Finding the thickness of a film with (10-11) faces that gives Sb (R-3m) a chosen surface energy

We look for the thickness of a film with (10-11) faces at which the surface energy of Sb (R-3m) reaches 0.271 J/m² within 0.005 J/m², and answer this with PBE calculations in VASP. Calculations are possible at 3.6, 7.2, 10.8 and 14.4 Å and at no intermediate or further settings.

The search begins at 3.6 Å, where the result is 0.207 J/m². A first result below the target at the outermost setting leaves only one direction open. The search therefore turns to 10.8 Å and finds 0.273 J/m². The value falls within the tolerance, and the search concludes here.